## Finding the share of Ru replaced by Cd that gives RuO2 (rutile) a chosen lattice parameter a

Our target is a lattice parameter a of 4.4432 Å for RuO2 (rutile), with a tolerance of 0.0070 Å. The setting we vary is the share of Ru replaced by Cd, and each run uses HSE06 in the unnamed code. The available settings are 0, 6.25, 12.5 and 25 %. Calculations at any other setting cannot be requested.

The search begins with a run at 6.25 %, which gives 4.4782 Å. This is above the target, and one run does not show which way to go, so a second run is made at 25 %. It gives 4.5779 Å.

The last step went the wrong way, so the next run is at 0 %, on the other side. It gives 4.4473 Å. Since this is close enough to 4.4432 Å, within the tolerance, no further runs are needed. The search took three runs in total.